The question here is at which strain along [0001] under uniaxial stress the band gap of La2O3 (P-3m1) comes to 3.753 eV, to within 0.006 eV. Calculations with PBE in PySCF are used to find it. For this question, results are available only for -2, -1, 0, +1 and +2 %.

We start with -1 % and obtain 3.795 eV.

The result exceeds the target, and we do not yet know which way to go. So we try 0 %, where the value is 3.836 eV.

Fitting a straight line to the last two points, we expect the target at roughly -2.0 %. The closest available choice, -2 %, yields 3.751 eV.

This value is close enough to the target, so the search is finished.